**Screening crystals of space group C2/m by density**

Among 16 crystals of space group C2/m, we look for one with a density of 4.55 g/cm³, within 0.30 g/cm³. The density is calculated for one candidate at a time with PBEsol in the unnamed code. To guide the choice, the table below gives the mean atomic mass of each candidate, which is known in advance.

| candidate | mean atomic mass (u) |
|---|---|
| LaYSc8Ga2N12 | 37.29 |
| Ta2Nb3P5 | 79.55 |
| Li2GaInO4 | 32.80 |
| Na2LiRh3O6 | 38.14 |
| ScAlGa6N8 | 37.65 |
| Ti3Pb2O8 | 52.77 |
| CaMgCdO3 | 37.46 |
| ZnAlIr4B4 | 90.45 |
| Li2VGaO4 | 24.82 |
| CoNi2Pd | 70.68 |
| Hf2TiNbC4 | 68.22 |
| Y4PIO4 | 57.75 |
| In2Ge2O7 | 44.26 |
| Pt5Si3Ge2 | 120.49 |
| Co3Ni3Pt2 | 92.88 |
| Cd3Se4 | 93.30 |

Previous results for crystals of space group C2/m point to a pattern. Those with a higher mean atomic mass tend to have a higher density, and this pattern steers the search. The calculation for Hf2TiNbC4, the first candidate, gives 10.00 g/cm³. The result is above the target. Turning to a crystal with a lower mean atomic mass, we pick Li2VGaO4 (24.82 u) and get 4.67 g/cm³. This is close enough to the target of 4.55 g/cm³, so this crystal is the one the search was looking for, found after two runs.